## The strain along [001] under uniaxial stress that gives B2AsN (P-4m2) a chosen transverse strain

The search varies the strain along [001] under uniaxial stress until the transverse strain of B2AsN (P-4m2) matches 0.37 % within 0.03 %, using PBEsol in VASP 6.6.1. Only the settings -1.6, -0.8, +0.8 and +1.6 % are available for this search.

The first run, at +1.6 %, gives -0.33 %. The current value is too low. It is known that a crystal that is stretched in one direction usually shrinks across it. This points the search to +0.8 %, and the run there gives -0.17 %.

A straight line through the last two runs reaches the target at about -1.90 %. The nearest available setting is -1.6 %, and it gives 0.36 %. This lies within the tolerance, so the search stops here.

The table that follows collects the runs described above in chronological order.

| strain (%) | transverse strain (%) |
|---|---|
| 1.6 | -0.33 |
| 0.8 | -0.17 |
| -1.6 | 0.36 |